At which share of W replaced by Mo does the mean nearest-neighbour distance of HfWN2 (P-6) come to 2.0826 Å, within 0.0008 Å? The search answers this with MACE-MPA-0 calculations in MACE. Calculations are available only at 0, 33.3, 66.7 and 100 %.

A first calculation at 100 % yields 2.0783 Å.
The first run used an extreme setting. Its value was too low. Only settings on one side remain. The next run uses 66.7 %. It gives 2.0826 Å.
This meets the target. At 66.7 % the value is 2.0826 Å. The search took two runs.